### Selection of a crystal by estimated Vickers hardness from crystals that contain arsenic

The aim is to find which of 15 crystals that contain arsenic has an estimated Vickers hardness of 3.23 GPa, within 0.10 GPa. The estimated Vickers hardness is calculated with PET-OMAD-S in UPET 0.3.1, one candidate at a time. Each candidate's volume per atom, as obtained in earlier calculations, is given in the table.

| candidate | structure | volume per atom (Å³) |
|---|---|---|
| AlGaSbAs | Pm | 25.776 |
| Ga7Sb6As | R3m | 27.673 |
| In8AsP7 | Cm | 25.853 |
| Al3Ga2Sb4As | Imm2 | 27.630 |
| Al3In3As5P | P3m1 | 25.019 |
| AlIn5Sb4As2 | Cm | 31.345 |
| Al3AsPN | Imm2 | 17.081 |
| Al2AsN | P3m1 | 15.946 |
| Al7InAs3P5 | Cm | 21.911 |
| AlGa2InAs4 | P-42m | 24.096 |
| Al3InAs3P | Pmm2 | 23.445 |
| Al4As3P | I-42m | 22.241 |
| Al5In3Sb2As2P4 | Cm | 24.867 |
| Al6GaBAs8 | P-42m | 21.581 |
| GaBAs2 | P3m1 | 17.897 |

Earlier results for crystals that contain arsenic show that those with a larger volume per atom mostly have a lower estimated Vickers hardness, which guides the choice.

We start with AlGa2InAs4, which gives 4.87 GPa. The result is too high. Next is Ga7Sb6As, whose volume per atom is larger (27.673 Å³), giving 4.09 GPa. The value is above the target. A candidate with a larger volume per atom, AlIn5Sb4As2 at 31.345 Å³, gives 3.19 GPa. This is within tolerance of the target, 3.23 GPa, so this crystal is the one sought. The search took three runs.